Volume per atom of Y3Ni13B2 (P6/mmm) as a function of biaxial strain in the (0001) plane

Problem: at which biaxial strain in the (0001) plane does the volume per atom of Y3Ni13B2 (P6/mmm) reach 12.908 Å³, within 0.010 Å³? Calculations with CHGNet 0.3.0 in the chgnet package answer this. Runs can be carried out at 0, +0.5, +1 and +1.5 % and at no other setting.

The first run, at 0 %, gives 12.832 Å³. The value so far is too low. Since stretching a crystal usually gives it more volume, the next run uses +0.5 %. It gives 12.888 Å³. Not yet far enough. Continuing to +1 % yields 12.936 Å³. The search ends without a match. The neighbouring settings +0.5 % and +1 % give results on either side of 12.908 Å³, and both lie outside the tolerance. The nearer of the two is +0.5 % (12.888 Å³). Linear interpolation places the target at about +0.71 %.